We search 11 films with (10-10) faces for a crystal with an electron affinity of 3.705 eV, accepting deviations up to 0.100 eV. Each candidate is calculated separately with PBEsol in the unnamed plane-wave code. Earlier calculations provide the band gap for every candidate, and these values are collected in the table below.

```
candidate          crystal structure                    film  band gap (eV)
BaCl2(10-10)                   P-62m                  13.8 Å           4.63
MgZn2Cd3O6(10-10)               P31m                  10.1 Å           0.94
AlGaInAs3(10-10)                   –  7 Å, As at the surface           0.89
Al4As3P(10-10)                     –  14 Å, P at the surface           1.51
SiC(10-10)                    P6_3mc         8.0 Å, H-capped           2.64
Ge(10-10)                   P6_3/mmc        13.8 Å, H-capped           0.42
ThNa2F6(10-10)                 P-62m                  20.7 Å           6.55
ScGaN2(10-10)                   R-3m                   5.4 Å           0.91
K2Ge2Pb2O7(10-10)                P-3                  15.0 Å           2.52
AlN(10-10)                  wurtzite                  10.8 Å           2.69
GaIn5N6(10-10)                  P31m                  10.4 Å           0.44
```

In earlier results for films with (10-10) faces, those with a larger band gap have mostly shown a smaller electron affinity, and the selection of candidates relies on this. The calculation for SiC(10-10), the first candidate, yields 2.377 eV. The result is below the target, so we continue with Ge(10-10), a candidate with a smaller band gap (0.42 eV), and obtain 3.739 eV. That agrees with the target of 3.705 eV closely enough, so this is the crystal in question, and the search stops.